Finding the pressure that gives Ca (fcc) a target volume per atom

At which pressure does the volume per atom of Ca (fcc) reach 37.04 Å³, within 0.50 Å³? Calculations with PET-OMAD-S in UPET answer this. Calculations are available only at the following settings: 0, 2, 4 and 8 GPa.

We start at 0 GPa and obtain 40.50 Å³. The value so far is too high. Since pressure lowers the volume per atom, the next run moves to 2 GPa, which gives 36.70 Å³. This lies within the tolerance of the target, so the search ends after two runs.